Screening crystals of space group P-4m2 for a target Young's modulus

I am looking for a crystal among 8 crystals of space group P-4m2 whose Young's modulus is 96 GPa, give or take 4 GPa. Each candidate is calculated separately with PET-MAD-S 1.6 in UPET. Earlier calculations give the mean nearest-neighbour distance for each candidate, as follows.

\begin{tabular}{lr}
\hline
candidate & mean nearest-neighbour distance (Å) \\
\hline
AgInTe2 & 2.80 \\
Ga2AsN & 2.14 \\
GaAlP2 & 2.37 \\
Pb3C & 2.56 \\
AlInP2 & 2.43 \\
GaAlAs2 & 2.46 \\
GaAlN2 & 1.91 \\
SiGeSn6 & 2.71 \\
\hline
\end{tabular}

Earlier results for crystals of space group P-4m2 show that those with a larger mean nearest-neighbour distance mostly have a lower Young's modulus. This relation guides the choice among the candidates.

First run: SiGeSn6, giving 56 GPa. Below the target, so next comes Pb3C, whose mean nearest-neighbour distance is smaller at 2.56 Å. It gives 13 GPa. Contrary to the rule, Pb3C ends up further from the target. Mean nearest-neighbour distance does not decide everything, and the search goes on. Since the result is below the target, I picked a crystal with a smaller mean nearest-neighbour distance: GaAlP2, at 2.37 Å. It gives 120 GPa. The straight line through the last two results meets the target near a mean nearest-neighbour distance of 2.41 Å, so I ran AlInP2, whose mean nearest-neighbour distance of 2.43 Å is the closest left. It gives 95 GPa. This crystal meets the criterion, so I stopped after four runs.